Selecting among crystals that contain vanadium a crystal with a prescribed density

Using PBEsol in ABINIT, the density is calculated for one candidate after another, in order to find which of 12 crystals that contain vanadium reaches 5.5 g/cm³ within 0.3 g/cm³. The candidates are listed below together with their known mean atomic mass.

```
candidate	structure	mean atomic mass (u)
VW2MoC4	Pmm2	70.33
ZrVCN	R3m	42.05
TaV	CsCl type	115.95
VMo3	Fm-3m	84.70
V2AgBiO7	C2	48.25
CaTaVO6	F-43m	40.88
Y2VInO7	Cm	41.42
VW3	Fm-3m	150.62
VRu	CsCl type	76.01
VWN2	Imm2	65.70
V4C3O	Cmmm	31.98
Y2VAlO7	Cm	33.43
```

Since earlier results for crystals that contain vanadium show that a higher mean atomic mass mostly accompanies a higher density, this relation serves as a guide in choosing among the candidates.

Starting with VWN2, the calculated density is 11.8 g/cm³. To lower the result, the search moves to a lower mean atomic mass: Y2VAlO7, with 33.43 u, gives 4.0 g/cm³. The last two results, joined by a straight line, point to a mean atomic mass of about 39.64 u. The nearest candidate left is CaTaVO6 (40.88 u), which gives 5.5 g/cm³. This crystal is therefore the one sought, and the search ends.